The aim is to find the biaxial strain in the (001) plane at which the volume per atom of Si2GeO6 (C222) reaches 14.960 Å³, within 0.020 Å³. Calculations with PBEsol in GPAW 26.7.0 answer this. Only the settings -1.6, -0.8, 0, +0.8 and +1.6 % are accessible in the calculations.

Starting at 0 %, the calculation returns 14.865 Å³.

The last result was too low. The correction follows from the fact that stretching a crystal usually gives it more volume. The next run was made at +0.8 %. This gave 14.949 Å³. With this result, the target of 14.960 Å³ is met within the tolerance. The search is complete.